Adjustment of pressure to reach a set lattice parameter c for GaBP2 (P3m1)

For GaBP2 (P3m1), the pressure giving a lattice parameter c of 5.835 Å, to within 0.004 Å, was sought through a series of calculations with LDA in CP2K 2026.2. The runs were restricted to the following settings: 0, 1.5, 3 and 6 GPa.

At 0 GPa, the starting point, the result was 5.871 Å. It was known that pressure usually shortens the lattice parameters. As the value was too high, 1.5 GPa was chosen next, and it gave 5.851 Å.

The straight line through the two most recent results crossed the target near 2.7 GPa. At 3 GPa, the nearest available setting, the result was 5.833 Å. This met the tolerance, and the search stopped after three runs.